A Young's modulus of 89.38 GPa, within 7.00 GPa, is sought among 11 crystals that contain aluminium. Candidates are calculated one after another with MACE-MPA-0 in MACE 0.3.16. Earlier calculations give the volume per atom of each candidate. The table below lists them.

```
candidate	structure	volume per atom (Å³)
Al3Rh2Ir	P-3m1	13.6
ZnAlGa3CdO8	R3m	11.1
Mg2Al3GaO8	C2/m	9.8
AlInO3	R-3	10.8
YAl4InN6	Cm	12.6
Hf2NbAl3C6	C2	11.3
AlGaIn2O4	P-6m2	13.0
Al5NiCu4	Cm	13.8
NbAlMo2	Heusler	16.3
AlCuIr	Imma	14.5
LuAlGa2O6	Cm	11.7
```

Among crystals that contain aluminium, a larger volume per atom mostly goes with a lower Young's modulus, according to earlier results. The search made use of this.

1. The first candidate is AlGaIn2O4. Its Young's modulus is 166.28 GPa.
2. This exceeds the target. NbAlMo2 is chosen next, since its volume per atom of 16.3 Å³ is larger. The result is 50.00 GPa.
3. A linear estimate from the last two results gives a volume per atom of about 15.2 Å³. The closest remaining crystal is AlCuIr, at 14.5 Å³. Its result is 156.46 GPa.

Of the values computed in three runs, the one for NbAlMo2 (50.00 GPa) came closest. By those results and the search rule, the wanted crystal should have a volume per atom between 14.5 Å³ and 16.3 Å³. No untried candidate falls there, so the search ends without a result.